## A search among point defects in crystals that contain silicon for a given maximum gap near the Fermi level

The following question is considered: which of 11 point defects in crystals that contain silicon has a maximum gap near the Fermi level of 1.58 eV, within 0.07 eV? The maximum gap near the Fermi level is obtained with LDA in GPAW, one candidate after another.

Values of the distance to the site's neighbours are available from earlier calculations for all candidates and are summarised in the following table.

```
candidate  crystal structure                             defect  mean distance to neighbours (Å)
SiSeS                      –  Bi-doped, sheet, cell of 36 atoms                            2.846
SiGe                    R-3m         As-doped, cell of 28 atoms                            2.453
SiO2                  rutile                             25% Se                            1.965
SiC              zinc blende                            12.5% V                            1.930
Si4Ge5Sn                 I-4         Ga-doped, cell of 30 atoms                            2.422
Si3Ge                   P3m1         Mg-doped, cell of 36 atoms                            2.548
Si5GeN8                   Pm          O-doped, cell of 42 atoms                            1.795
Si3N4                   P31c         Ce-doped, cell of 28 atoms                            2.145
Si7Ge                   Pmm2          P-doped, cell of 32 atoms                            2.321
Si4SnC5                   Cm          B-doped, cell of 30 atoms                            1.933
Si2Ge                   P3m1         Bi-doped, cell of 36 atoms                            2.627
```

For point defects in crystals that contain silicon, a larger distance to the site's neighbours has mostly been found to go with a smaller maximum gap near the Fermi level in earlier results, and the choice of the next candidate is guided accordingly.

1. For the first candidate, B-doped Si4SnC5, the calculation gives 1.03 eV.
2. A crystal with a smaller distance to the site's neighbours is needed because the last value is too low. The choice falls on O-doped Si5GeN8 (distance to the site's neighbours 1.795 Å), which gives 3.89 eV.
3. A straight line through the last two points meets the target at a distance to the site's neighbours of about 1.906 Å. The candidate nearest to this among those left is SiC with 12.5% V (1.930 Å), which gives 1.54 eV.

This crystal meets the target of 1.58 eV within the tolerance and is thus the one that was sought. The search required three runs.